**Matching a target mean nearest-neighbour distance within a set of crystals that contain zirconium**

Sequential PET-OMAD-S calculations in UPET are used to identify, among 12 crystals that contain zirconium, a crystal with a mean nearest-neighbour distance of 2.8871 Å within 0.0300 Å. For guidance, the already known mean atomic mass of the candidates is tabulated below.

\begin{tabular}{lrr}
\hline
candidate & structure & mean atomic mass (u) \\
\hline
ZrTi3Si2Ge2 & Pm & 54.5 \\
ZrHfTi2Si2Ge2 & Pm & 70.9 \\
Zr3InN4 & Pm-3m & 55.6 \\
ZrTaSiGe & Pmm2 & 93.2 \\
ZrTe & NiAs type & 109.4 \\
ZrWN2 & R-3m & 75.8 \\
ZrHfTiN3 & P3m1 & 59.9 \\
Zr2TiPb3O9 & Cmmm & 66.4 \\
ZrTiGe & Cmcm & 70.6 \\
ZrTi4N5 & I4/m & 35.3 \\
Zr5HfCN5 & P3m1 & 59.7 \\
Zr2TiNb3 & P-6m2 & 84.8 \\
\hline
\end{tabular}

Among crystals that contain zirconium, previous calculations indicate that those with a higher mean atomic mass mostly have a larger mean nearest-neighbour distance, which is used to select the next candidate.

The first calculation, for Zr5HfCN5, yields 2.2731 Å. The value falls short of the target. ZrTe, whose mean atomic mass is higher at 109.4 u, is calculated next. It gives 2.8999 Å. This crystal meets the criterion. The search ends after two runs.